Tuning the basal-plane lattice thermal conductivity at 300 K of AlCuO2 (R-3m) through the pressure

Calculations with PET-OMat-S+D3(BJ) in UPET locate the pressure at which the basal-plane lattice thermal conductivity at 300 K of AlCuO2 (R-3m) comes to 72.29 W/(m K), accepting a deviation of 2.00 W/(m K). We compute this quantity only at 0, 4, 8, 12 and 16 GPa.

At 0 GPa, the calculation yields 51.14 W/(m K). The search starts at one end of the range, where the value turns out too low. The remaining settings all lie on one side, and the run with 4 GPa returns 57.98 W/(m K). From a linear estimate, the target lies at about 12.4 GPa. The nearest setting we can use is 12 GPa, and it yields 71.38 W/(m K). This run satisfies the tolerance and completes the search.